## How to find the pressure that gives Ti2NbAlC2 (P3m1) a wanted mean nearest-neighbour distance

Here we search for the pressure that gives Ti2NbAlC2 (P3m1) a mean nearest-neighbour distance of 2.227 Å, with a tolerance of 0.002 Å, by running r2SCAN calculations in the unnamed plane-wave code. Runs are available at 0, 3, 6, 9 and 12 GPa and at no other settings.

We start at 0 GPa and get 2.248 Å. A value that is too high can be corrected with some basic physics: pressure usually brings the atoms closer together. So we move to 3 GPa. This gives 2.237 Å. From a linear estimate through the last two runs we get about 5.7 GPa, so we run at the nearest available setting, 6 GPa. It gives 2.227 Å. That is within the tolerance, and no further runs are needed.